Search among crystals of space group Imm2 that contain nitrogen for a specified density of states near the Fermi level

The aim is to find which of 9 crystals of space group Imm2 that contain nitrogen has a density of states near the Fermi level of 0.088 states/eV per atom, to within 0.010 states/eV per atom. The density of states near the Fermi level is calculated for one candidate at a time with PBE in SIESTA. The crystal structures were relaxed beforehand with PBEsol, a different method from the one used for the values here. The candidates, with their previously known mean atomic masses, are these:

<table>
<tr><th>candidate</th><th>mean atomic mass (u)</th></tr>
<tr><td>AlB2PN2</td><td>18</td></tr>
<tr><td>TaNb3N4</td><td>64</td></tr>
<tr><td>HfTaCrN3</td><td>76</td></tr>
<tr><td>HfTaWN3</td><td>98</td></tr>
<tr><td>HfTiTaN3</td><td>75</td></tr>
<tr><td>ZrHfTiN3</td><td>60</td></tr>
<tr><td>GaB2PN2</td><td>25</td></tr>
<tr><td>ZrHfVN3</td><td>60</td></tr>
<tr><td>InB2PN2</td><td>33</td></tr>
</table>

Among crystals of space group Imm2 that contain nitrogen, a higher mean atomic mass has mostly gone with a higher density of states near the Fermi level in earlier results. This trend is used to choose which candidate to try.

A first calculation, for HfTiTaN3, returns 0.360 states/eV per atom.

The result lies above the target. The next choice, GaB2PN2, has a lower mean atomic mass of 25 u and gives 0.115 states/eV per atom.

A straight line through the two most recent results gives an estimated mean atomic mass of 19 u for the target. AlB2PN2, whose mean atomic mass of 18 u is the nearest available, gives 0.093 states/eV per atom.

With this the search is complete after three runs: this is the crystal required.